I looked for the biaxial strain in the (0001) plane that brings the volume per atom of Sb2S3 (R-3m) to 22.81 Å³, within 0.02 Å³, using LDA in SIESTA 5.4.2. Runs are limited to -0.75, 0, +0.75 and +1.5 %, and no other settings are available.

The first setting tried is +1.5 %, which gives 23.29 Å³. As the value is too high and stretching a crystal usually gives it more volume, the search shifts to +0.75 %. That run gave 23.13 Å³.

The linear estimate from the last two runs is about -0.75 %. I used the nearest available setting, -0.75 %, and got 22.80 Å³. That sits within the tolerance of the target, so no further runs are needed. Total: three runs.